# A crystal with the wanted density, picked from crystals of space group P-3m1

Goal: find which of 9 crystals of space group P-3m1 has a density of 6.7 g/cm³, within 0.2 g/cm³. We calculate the density one candidate at a time with PBE in the unnamed code.

For guidance, the mean atomic mass of each candidate, already known:

```
candidate,mean atomic mass (u)
B2P3,23
Pt3Br2,149
Be2H3O,6
Cu3Sn2,86
Rb2BaS2,74
Al3CoNi2,43
SnPb2S3,105
SiC4,15
Ga3AsN2,52
```

The choice is guided by earlier results for crystals of space group P-3m1, where a higher mean atomic mass mostly came with a higher density. The first run is SiC4, giving 1.8 g/cm³. Too low, so we chose Rb2BaS2, with a higher mean atomic mass of 74 u. It gives 3.4 g/cm³. Below target. Next is SnPb2S3, with a higher mean atomic mass (105 u). Result: 6.6 g/cm³. This is the crystal we were looking for, found after three runs.